Screening crystals of space group R3m for a chosen minimum direct gap

We now ask which of 15 crystals of space group R3m has a minimum direct gap of 2.418 eV, within 0.080 eV, calculating the minimum direct gap for one candidate at a time with r2SCAN+D3(BJ) in the unnamed code.

The following table summarises the volume per atom for all candidates, as obtained in earlier calculations.

```
candidate  volume per atom (Å³)
Zn2In2S5                 21.740
BiSbTe2S                 30.570
InSe                     29.558
Al2TeSe                  27.988
Al4GaSb5                 28.914
WO2                      11.384
ZnCdSeS                  23.564
InBiTe3                  33.185
KNbO3                    12.860
Sc4TeSeC2                22.097
MoSe2                    20.460
ZnAlInO4                 11.084
Lu4TeSeC2                24.840
TiO2                     11.263
Zn3GaInO6                11.643
```

Our choice is guided by earlier results for crystals of space group R3m, in which a larger volume per atom mostly went along with a smaller minimum direct gap.

The search opens with BiSbTe2S, whose calculated minimum direct gap is 0.354 eV. To raise the result, a candidate with a smaller volume per atom is selected: TiO2 (11.263 Å³), giving 1.587 eV. Since the value is too low, the search turns to a smaller volume per atom, choosing ZnAlInO4 (11.084 Å³). It gives 2.450 eV. That falls within the tolerance, so the search ends here with this crystal after three runs.